To find the biaxial strain in the (0001) plane at which Ti5C2N3 (R-3m) attains a density of 5.09 g/cm³, within 0.01 g/cm³, we performed a series of MACE-MPA-0 calculations with MACE. Since runs are possible only at -2, -1, 0, +1 and +2 %, the answer is restricted to these values.

An initial calculation at 0 % yields 5.16 g/cm³. It is known that stretching a crystal usually lowers its density. As the current result was too high, this pointed to +2 % as the next setting, and the run there gave 5.02 g/cm³. A straight line through the last two results reaches the target at about +1.0 %. The nearest available setting is +1 %, which gives 5.09 g/cm³. This is close enough to the target of 5.09 g/cm³ to fall within the tolerance, which ended the search.